## Screening crystals that contain aluminium for a target formation energy

Which of 10 crystals that contain aluminium has a formation energy of -2.4819 eV/atom, within 0.1000 eV/atom? We calculate the formation energy one candidate at a time with r2SCAN in the unnamed code. Earlier calculations give the mean nearest-neighbour distance of each candidate:

| candidate | structure | mean nearest-neighbour distance (Å) |
|---|---|---|
| ScAlIn2O4 | P-3m1 | 2.08 |
| Al3GaHg2Se4 | Cm | 2.69 |
| TiNbAl4 | Amm2 | 2.71 |
| ScAlBi2O6 | P-6m2 | 2.05 |
| LiY6Al | P-6m2 | 3.33 |
| NbAl2Co | I-4m2 | 2.70 |
| Al7Pb | R-3m | 2.82 |
| Al2CS | R3m | 2.03 |
| AlAg2BS4 | I-4 | 2.14 |
| HfTiAlCuO6 | R3 | 1.92 |

Among crystals that contain aluminium, a larger mean nearest-neighbour distance has mostly gone with a higher formation energy in earlier results, and this guides the search. We start with HfTiAlCuO6, whose formation energy comes out as -2.8834 eV/atom. The value is too low. ScAlIn2O4, with a larger mean nearest-neighbour distance (2.08 Å), gives -2.4955 eV/atom. With this result, the crystal matching -2.4819 eV/atom is found.